There are 9 crystals of space group Im-3m. We need one with a bulk modulus of 86.85 GPa within 6.00 GPa. Each candidate is run separately with LDA in GPAW.

Earlier runs already give the volume per atom for all candidates. See the table.

```
candidate  volume per atom (Å³)
Sc3Al4Ni                   16.7
Ta3Mo5                     15.7
SeS3                       17.4
Al4CoOs3                   12.7
Mg4AuRh3                   14.7
Al4Co3Os                   11.7
Se3S                       19.9
Al3Ru4Si                   12.6
Nb7Au                      16.9
```

The choice follows a trend seen in earlier results. For crystals of space group Im-3m, those with a larger volume per atom mostly have a lower bulk modulus.

1. Nb7Au is calculated first and gives 204.08 GPa.
2. Above target. Next candidate: Se3S, whose volume per atom is larger at 19.9 Å³. Result: 90.39 GPa.

This is the crystal that was looked for. The search ends after two runs.